### Determination of the pressure that gives AlGaInP3 (Cm) the required volume per atom

The question addressed here is which pressure gives AlGaInP3 (Cm) a volume per atom of 21.416 Å³, with a tolerance of 0.050 Å³. The answer is obtained from PBEsol+D3(BJ) calculations in SIESTA. The set of admissible settings is restricted to 0, 1, 2 and 4 GPa.

A first calculation is carried out at 0 GPa. It gives 21.663 Å³.

At this stage the result is too high. It is known that pressure lowers the volume per atom. The search therefore moves to 2 GPa, where the calculated value is 21.162 Å³.

On a linear estimate from the last two runs, the target lies near 1.0 GPa. The closest setting available is 1 GPa, and the result there is 21.406 Å³.

The result matches the target within the tolerance, and the workflow stops after three runs.